### Finding a match for a specified formation energy among crystals of space group C222

To find a crystal among 13 crystals of space group C222 whose formation energy equals -2.10 eV/atom within 0.10 eV/atom, we calculated the formation energy candidate by candidate using PBEsol in GPAW 26.7.0.

The known values of the mean atomic mass for the candidates are collected in the following table.

| candidate | mean atomic mass (u) |
|---|---|
| Ti2VMoSi8 | 38.94 |
| TiAl8Ni3 | 36.65 |
| AlIn4BBi4P2 | 116.24 |
| HfNbV2O8 | 41.77 |
| CuSn8Sb | 113.50 |
| Al4Cu2W3 | 87.39 |
| Ca2YTaF12 | 36.12 |
| Al8NiRhIr2 | 63.49 |
| ZrHfRu2O8 | 49.99 |
| In6AsP5 | 76.56 |
| GaIn2Bi3 | 154.38 |
| CdAuPb8 | 196.70 |
| NbW2Si6 | 69.90 |

The choice of candidates was guided by earlier results for crystals of space group C222, in which a higher mean atomic mass mostly goes together with a higher formation energy.

The first candidate, Al8NiRhIr2, gives a formation energy of -0.58 eV/atom. The value exceeds the target, and we therefore selected Ca2YTaF12, whose mean atomic mass of 36.12 u is lower. Its calculation gives -3.70 eV/atom. Going by a linear estimate through the last two results, the target lies at a mean atomic mass near 50.16 u. Among the remaining crystals, ZrHfRu2O8 is closest with 49.99 u, and it gives -2.10 eV/atom. With agreement within the tolerance, this crystal is the one sought, found after three runs.